Selection among crystals of space group P3m1 that contain nitrogen by volume per atom

Target: volume per atom = 21.3 Å³ ± 0.4 Å³. Candidates: 10 crystals of space group P3m1 that contain nitrogen. Method: PBE in the unnamed plane-wave code, one candidate per run.

Known mean atomic mass of the candidates:

| candidate | mean atomic mass (u) |
|---|---|
| ZrAl2N3 | 31 |
| ScAl7N8 | 22 |
| TaN | 97 |
| TiAl2N3 | 24 |
| TiZn4N | 54 |
| GaIn3Sb2N2 | 86 |
| AuW2N3 | 101 |
| Hf2AlN3 | 71 |
| AlN | 20 |
| HfAl2N3 | 46 |

Among crystals of space group P3m1 that contain nitrogen, a higher mean atomic mass has in earlier results mostly gone with a larger volume per atom. The choice of candidates follows this rule. Calculation begins with AlN, which gives 10.7 Å³. Since the value lies below the target, TaN is chosen for its higher mean atomic mass of 97 u. It yields 21.5 Å³. This is the crystal sought. The search is complete after two runs.